Determination of the share of Sn replaced by C at which Si2Sn (Cm) attains a prescribed lattice parameter c

This problem asks for the share of Sn replaced by C that brings the lattice parameter c of Si2Sn (Cm) to 6.38 Å, within 0.06 Å. Each run is a PBEsol calculation in the unnamed plane-wave code. The settings for which runs can be made are limited to 0, 25, 50, 75 and 100 %. Values between or beyond these cannot be calculated.

At 0 %, the first calculation yields 7.11 Å. The first run, at the extreme setting, gave a value that was too high, which leaves only one direction open. The run at 25 % comes next and yields 6.75 Å. Drawing a straight line through the last two points puts the target near 51 %. The next run is therefore made at 50 %, the nearest available setting, and gives 6.39 Å. This is within the tolerance, and the search ends here.